## Screening crystals of space group Pm to match a target effective hole mass

Which of 11 crystals of space group Pm had an effective hole mass of 1.692 mₑ, within 0.060 mₑ? To find out, we calculated the effective hole mass of one candidate at a time, using PBEsol in GPAW. Earlier calculations had given us the band gap for each candidate. The table below lists them.

```
candidate	band gap (eV)
LaLu4Sc3S12	1.509
Zn6Be2TeSeS6	0.955
Si3GeC2N8	1.664
Mg2ZnCdSO3	0.720
Cd8Se7S	0.554
Cs2Mg2I3Br2Cl	3.547
GaAlSb2	0.432
HfSiGeSnO8	1.932
Si3Ge2CN8	1.490
WPbO5	0.912
Zn6TeSe3S2	0.754
```

We used a trend seen in earlier results for crystals of space group Pm: those with a larger band gap mostly had a larger effective hole mass. This guided which candidate we picked.

As the first candidate we took GaAlSb2. The result was 0.086 mₑ. Too low. We moved to a crystal with a larger band gap and chose HfSiGeSnO8, at 1.932 eV. Its result was 1.731 mₑ. Its result fell within the tolerance of the target, and we ended the search after two runs.